Selection of a crystal with a chosen maximum zone-centre phonon frequency without LO shift from crystals of four elements

Among 8 crystals of four elements, one is sought whose maximum zone-centre phonon frequency without LO shift equals 464 cm⁻¹ to within 10 cm⁻¹. Candidates are calculated one by one with PET-MAD-S 1.6 in UPET. Earlier calculations provide the following volume per atom for the candidates.

| candidate | structure | volume per atom (Å³) |
|---|---|---|
| ZrTiPt2Si4 | Pm | 15.111 |
| ZnCdSeS | R3m | 23.988 |
| LaScAlN3 | P3m1 | 12.342 |
| Sc2TaAsN4 | P-6m2 | 11.111 |
| Al2InSb2As | I-4m2 | 28.821 |
| LaCuSO | P4/nmm | 16.752 |
| MgScSe2I | I-4m2 | 29.568 |
| LiCu4Sb2P | P4/mmm | 20.593 |

Earlier results for crystals of four elements show that those with a larger volume per atom mostly have a lower maximum zone-centre phonon frequency without LO shift. This guides the choice.

ZnCdSeS is calculated first and gives a maximum zone-centre phonon frequency without LO shift of 298 cm⁻¹. This is too low, so a crystal with a smaller volume per atom is next: LaCuSO, with 16.752 Å³. It gives 461 cm⁻¹. The result matches the target of 464 cm⁻¹ within the tolerance. This crystal is the one looked for.